Calculations with PBE in VASP were performed for one candidate at a time, to identify which of 17 crystals of space group Pnnm has a volume per atom of 16.0 Å³ within 0.8 Å³.

The candidates and their known values of mean atomic mass are given in the table below.

```json
[
  {"candidate": "GeSb2", "mean atomic mass (u)": 105.38},
  {"candidate": "Be2Br", "mean atomic mass (u)": 32.64},
  {"candidate": "Re2B", "mean atomic mass (u)": 127.74},
  {"candidate": "Ru2C", "mean atomic mass (u)": 71.38},
  {"candidate": "Nb2O", "mean atomic mass (u)": 67.27},
  {"candidate": "Ga2S", "mean atomic mass (u)": 57.17},
  {"candidate": "PtF2", "mean atomic mass (u)": 77.69},
  {"candidate": "Hg2O", "mean atomic mass (u)": 139.06},
  {"candidate": "CrN2", "mean atomic mass (u)": 26.67},
  {"candidate": "Pd2Br", "mean atomic mass (u)": 97.58},
  {"candidate": "RuP2", "mean atomic mass (u)": 54.34},
  {"candidate": "SiP2", "mean atomic mass (u)": 30.01},
  {"candidate": "B2P", "mean atomic mass (u)": 17.53},
  {"candidate": "Cs2Cl", "mean atomic mass (u)": 100.42},
  {"candidate": "Pd2S", "mean atomic mass (u)": 81.63},
  {"candidate": "PC2", "mean atomic mass (u)": 18.33},
  {"candidate": "GaC2", "mean atomic mass (u)": 31.25}
]
```

For crystals of space group Pnnm, earlier results indicate that the volume per atom tends to be larger when the mean atomic mass is higher. This was used to select the next candidate.

1. For GeSb2, the first candidate, the calculated volume per atom is 27.9 Å³.
2. To lower the result, a candidate with a lower mean atomic mass was selected: Ru2C, with 71.38 u. It gives 11.5 Å³.
3. Connecting the last two results by a straight line gives a mean atomic mass of about 80.71 u for the target. The next candidate, Pd2S (81.63 u), gives 16.2 Å³.

With this result within the tolerance, the search is complete. It required three runs.